# Screening crystals that contain oxygen by mean nearest-neighbour distance

Which of the 8 crystals that contain oxygen reaches a mean nearest-neighbour distance of 1.99 Å, within 0.01 Å, follows from calculations with PBEsol in the unnamed plane-wave code, run for one candidate at a time. For every candidate, the mean atomic mass is already known and appears in the table.

| candidate | structure | mean atomic mass (u) |
|---|---|---|
| RbNbWO6 | Imma | 50.91 |
| La2AlFeO6 | P4/mmm | 45.66 |
| BaSrZr2O6 | Fm-3m | 50.34 |
| Cu8Se3O | F-43m | 63.44 |
| Ti2SnO6 | C222 | 34.49 |
| NbTlO4 | P2/c | 60.21 |
| CdCo3O4 | Pm | 44.15 |
| TiNi4SnO8 | F-43m | 37.81 |

Earlier results for crystals that contain oxygen show that those with a higher mean atomic mass mostly have a larger mean nearest-neighbour distance. This guides the choice of candidates.

Starting with CdCo3O4, the search obtains 1.95 Å.

Too low. A candidate with a higher mean atomic mass follows, namely BaSrZr2O6 at 50.34 u, and yields 2.25 Å.

A straight line through the last two results reaches the target at a mean atomic mass near 44.98 u. Nearest among those left is La2AlFeO6 (45.66 u), with a result of 2.04 Å.

The search ends without a match. The results so far and the rule that guides the search place the wanted crystal at a mean atomic mass between 44.15 u and 45.66 u, but no untried candidate falls in that range. The closest result belongs to CdCo3O4, at 1.95 Å.